Target: an electron affinity of 1.56 eV ± 0.01 eV for GeC (wurtzite). Setting varied: thickness of a hydrogen-capped film with (10-10) faces. Method: r2SCAN, run in the unnamed plane-wave code. Only the settings 8.4, 11.3, 14.1 and 16.9 Å are available for runs.

A first run at 11.3 Å yields 1.53 eV.

Since the value is too low and the direction is not yet known, the next run is at 14.1 Å. It gives 1.56 eV. That is within the tolerance. The search stops here, after two runs.